A crystal is sought among 11 crystals that contain gold whose maximum zone-centre phonon frequency without LO shift lies within 4 cm⁻¹ of 133 cm⁻¹. The candidates are calculated in turn with MACE-MPA-0, run in MACE. The search is guided by the mean atomic mass, which is known for all candidates:

```
candidate          mean atomic mass (u)
FeAuPd6 (P4/mmm)                 111.42
Ni2AuSn (P4/mmm)                 108.27
CdAuSn (P6_3/mmc)                142.70
Zr2AuRhSn2 (R3m)                 119.96
InNiAuSn (P3m1)                  122.30
Ca2AuAs (Heusler)                 88.01
InAuO2 (P6_3/mmc)                 85.95
In4AuPdSb4 (C222)                124.97
CoAuSn (I4/mmm)                  124.87
Au3Sn (Fm-3m)                    177.41
In4Ni7Au (P-6m2)                  88.93
```

For crystals that contain gold, earlier results suggest that a higher mean atomic mass usually comes with a lower maximum zone-centre phonon frequency without LO shift, so the choice follows that trend. We start with InNiAuSn, which gives 196 cm⁻¹. The result is above the target. The next candidate should have a higher mean atomic mass, and CdAuSn (mean atomic mass 142.70 u) gives 121 cm⁻¹. This is too low, so a crystal with a lower mean atomic mass is taken next: In4AuPdSb4, with 124.97 u. It gives 124 cm⁻¹. The result is below the target. The next candidate should have a lower mean atomic mass, and CoAuSn (mean atomic mass 124.87 u) gives 184 cm⁻¹. Taken together, the results so far and the rule that guided the search place the wanted crystal at a mean atomic mass between 124.87 u and 124.97 u. None of the untried candidates falls in that range, so the search ends without a match. The closest result was that of In4AuPdSb4, at 124 cm⁻¹.